Exercise: at which biaxial strain in the (001) plane does the mean nearest-neighbour distance of Sc2AlIn3N6 (Cm) reach 2.13 Å, within 0.01 Å? We answer this with calculations using MACE-MPA-0 in MACE. The allowed settings are -3.6, -2.4, -1.2 and 0 %. We cannot run a calculation at any other setting.

Start with -1.2 %. The calculation returns 2.17 Å. We have a value that is too high. It is known that stretching a crystal usually moves its atoms apart. This points to -2.4 % as the next setting. That run gives 2.15 Å.

By a linear estimate, the target is reached at about -3.6 %. We take -3.6 %, the nearest setting. The run gives 2.13 Å. That is within the tolerance, and no further run is needed.